**Finding the pressure that gives TiPt3Se7S (Pm) a chosen lattice parameter c**

For TiPt3Se7S (Pm), the question is which pressure brings the lattice parameter c to 10.646 Å within 0.050 Å. Calculations with r2SCAN+D3(BJ) in VASP 6.6.1 were used to find out. For this part of the report, the only settings that could be modelled were 0, 1, 2, 3 and 4 GPa.

Starting at 1 GPa gives a value of 10.918 Å. It is known that pressure usually shortens the lattice parameters. As the result up to this point was too high, this pointed towards 3 GPa, which gave 10.493 Å. The last two runs, joined by a straight line, point to about 2.3 GPa. At 2 GPa, the closest setting to that, the value is 10.679 Å. This lies close enough to the target of 10.646 Å, and the search was therefore stopped after three runs.